Matching a required mean nearest-neighbour distance within a set of crystals of three elements

Which of 11 crystals of three elements has a mean nearest-neighbour distance of 2.550 Å, within 0.020 Å? Candidates were calculated one at a time using PW91 in VASP. The candidates and their known mean atomic mass were as follows.

```
candidate,structure,mean atomic mass (u)
Sc2GeTe4,I-4m2,96.13
ZnCdSe2,P-4m2,83.93
FeCu5Sn6,R-3,90.49
HfRuSe4,P4/mmm,99.24
Mn6AuIr,P-6m2,89.85
VOs2Si,Heusler,114.87
Si3Ge9Sn4,P3m1,75.80
GeSn4C3,P-43m,72.94
MgGeN2,R-3m,31.24
CdAuGe8,Cmmm,89.04
KCuO,half-Heusler,39.55
```

For crystals of three elements, earlier results indicated that the mean nearest-neighbour distance was mostly larger where the mean atomic mass was higher. The search made use of this. The initial candidate, CdAuGe8, yielded a mean nearest-neighbour distance of 2.577 Å. With the result too high, the search moved to a lower mean atomic mass: ZnCdSe2 (83.93 u), which gave 2.546 Å. The requirement was met, and no further crystals were examined.